# Adjustment of pressure to reach the required elastic constant C12 of Rb2S (antifluorite)

For Rb2S (antifluorite), the pressure is varied until the elastic constant C12 equals 35.1 GPa within 2.0 GPa. Each run is a PBEsol calculation in Quantum ESPRESSO. The set of permitted settings is 0, 2, 4, 6 and 8 GPa. Runs outside this set are not possible.

Run 1 at 0 GPa: 10.8 GPa.

Result of the first run, made at an extreme setting: too low. This leaves settings on one side only. 4 GPa is run next and gives 27.7 GPa.

From a straight line through the two latest results, the target falls at roughly 5.8 GPa. The closest available setting is 6 GPa. It yields 35.6 GPa.

The target of 35.1 GPa is met within tolerance, and the search stops here.